The target is a density of states near the Fermi level of 1.95 states/eV per atom for CsO2 (I4/mmm), to within 0.01 states/eV per atom. The setting varied is pressure, and each run uses PBEsol in VASP. Of all possible settings, only 0, 2, 4 and 6 GPa are covered by calculations.

Starting at 0 GPa yields 2.19 states/eV per atom.

Too high a value at the very first setting, which lies at one end of the range, leaves settings on one side only. Of these, 4 GPa is tried next and gives 2.00 states/eV per atom.

A further step in the same direction, to 6 GPa, returns 1.94 states/eV per atom.

Here the result is close enough to 1.95 states/eV per atom to fall within the tolerance, which ends the search.

By interpolation, the setting for exactly 1.95 states/eV per atom is about 5.67 GPa.